# A screen of chlorine-doped crystals for a chosen change in volume per atom

This search looks among 12 chlorine-doped crystals for one whose change in volume per atom equals 4.2 %, within 0.2 %. Candidates are calculated one after the other with MACE-MPA-0+D3(BJ) in MACE 0.3.16.

Earlier calculations provide the distance to the site's neighbours for every candidate, as shown in the following table.

<table>
<tr><th>candidate</th><th>crystal structure</th><th>defect</th><th>mean distance to neighbours (Å)</th></tr>
<tr><td>ZnPS3</td><td>C2/m</td><td>Cl-doped, cell of 30 atoms</td><td>2.0631</td></tr>
<tr><td>WMoSe2S2</td><td>P-6m2</td><td>Cl-doped, cell of 24 atoms</td><td>2.5309</td></tr>
<tr><td>SbSBr</td><td>Pnma</td><td>Cl-doped, cell of 24 atoms</td><td>2.7872</td></tr>
<tr><td>GeTe2O6</td><td>P2_1/c</td><td>Cl-doped, cell of 36 atoms</td><td>2.5552</td></tr>
<tr><td>MoSeS</td><td>P-6m2</td><td>Cl-doped, cell of 36 atoms</td><td>2.5185</td></tr>
<tr><td>GeSnO4</td><td>P2/c</td><td>Cl-doped, cell of 24 atoms</td><td>2.3537</td></tr>
<tr><td>ZnCdSeS</td><td>P3m1</td><td>Cl-doped, cell of 32 atoms</td><td>2.6526</td></tr>
<tr><td>TiIN</td><td>Pmmn</td><td>Cl-doped, cell of 24 atoms</td><td>2.4861</td></tr>
<tr><td>ZrHf2S6</td><td>P-3m1</td><td>Cl-doped, cell of 36 atoms</td><td>2.6608</td></tr>
<tr><td>Sn4Se3S5</td><td>Cm</td><td>Cl-doped, cell of 24 atoms</td><td>2.7637</td></tr>
<tr><td>ZrTi3O8</td><td>Cm</td><td>Cl-doped, cell of 36 atoms</td><td>2.5151</td></tr>
<tr><td>HfSnSe4</td><td>P-3m1</td><td>Cl-doped, cell of 24 atoms</td><td>2.6773</td></tr>
</table>

Among chlorine-doped crystals, a larger distance to the site's neighbours has mostly gone with a smaller change in volume per atom in earlier results. This trend guides the choice of candidates. The first crystal to be calculated is Cl-doped SbSBr, and the result is −0.6 %. Since the value is too low, a candidate with a smaller distance to the site's neighbours is chosen next. This is Cl-doped TiIN, whose distance to the site's neighbours is 2.4861 Å, and its result is −0.8 %. The calculation for Cl-doped TiIN did not follow the rule of thumb and moved away from the target. This means the distance to the site's neighbours does not account for everything, and further candidates are tried. Since the value is too low, a candidate with a smaller distance to the site's neighbours is chosen next. This is Cl-doped ZnPS3, whose distance to the site's neighbours is 2.0631 Å, and its result is 4.2 %. That meets the target of 4.2 % within the tolerance, and the search stops after three runs.